Shear modulus as a selection criterion for crystals that contain hafnium

This entry seeks a crystal with a shear modulus of 80.39 GPa, within 5.00 GPa, among 13 crystals that contain hafnium. Each candidate is calculated in turn with MACE-MPA-0, using MACE 0.3.16.

Values of the volume per atom from earlier calculations are given for each candidate in the table below.

| candidate | structure | volume per atom (Å³) |
|---|---|---|
| HfTa4NbC2N4 | P3m1 | 11.2 |
| ZrHfCN | P4/mmm | 12.2 |
| HfTa2V2C5 | Imm2 | 10.6 |
| HfWO4 | P4/mmm | 10.8 |
| Zr3HfO8 | C222 | 14.8 |
| Hf3VCN3 | Amm2 | 11.2 |
| Hf2TiRuO8 | C222 | 13.2 |
| CaLa2HfO6 | P2_1/c | 14.7 |
| BaSr2Hf3O9 | Cmmm | 14.4 |
| Zr2HfNbO8 | R-3m | 11.1 |
| Hf2SiGeO8 | Cmm2 | 10.6 |
| Sr2HfTiO6 | P4/mmm | 13.3 |
| Hf2TiVN4 | P2/m | 10.5 |

Earlier results for crystals that contain hafnium show that those with a larger volume per atom mostly have a lower shear modulus. This guides the choice of candidate.

The first candidate is Hf3VCN3, with a shear modulus of 142.40 GPa.

The result exceeds the target. The next candidate is therefore BaSr2Hf3O9, whose volume per atom is larger at 14.4 Å³, and it yields 97.34 GPa.

A straight line through the last two results puts the target at a volume per atom of about 15.6 Å³. Of the candidates left, Zr3HfO8 comes nearest (14.8 Å³), and it gives 35.01 GPa.

The value lies below the target, so CaLa2HfO6, whose volume per atom of 14.7 Å³ is smaller, is calculated next, giving 60.69 GPa.

The search ended without a match. On the results so far and the rule that guided the search, the wanted crystal should have a volume per atom between 14.4 Å³ and 14.7 Å³, but none of the untried candidates falls within that range. The closest result was that of BaSr2Hf3O9, at 97.34 GPa.